We look among 9 crystals that contain vanadium for a Young's modulus of 262.7 GPa, within 10.0 GPa. The Young's modulus is computed for a single candidate at a time, using MACE-MPA-0 in MACE 0.3.16. Earlier calculations supply one number per candidate: its volume per atom. The table gives these numbers.

```
candidate   structure  volume per atom (Å³)
V2WC3          I4/mmm                  9.56
TiVGe2         P4/mmm                 16.20
TiVSi2         P4/mmm                 15.01
NbV4N5           R-3m                  8.99
Zr2VRu3Si3       Amm2                 15.29
V2Ga2Fe3Co        R3m                 11.89
HfV2NiSi4          Pm                 13.71
TiVN2           P-3m1                  9.29
Li2VOsO6           R3                 10.00
```

For crystals that contain vanadium, earlier results point one way. When the volume per atom is larger, the Young's modulus is mostly lower. That helps decide which candidate to try.

The first candidate is Li2VOsO6. Its Young's modulus comes out at 172.7 GPa.

That is too low. So the next crystal should have a smaller volume per atom. We pick NbV4N5, with 8.99 Å³. It gives 263.7 GPa.

This crystal is the one that was sought, and the search stops.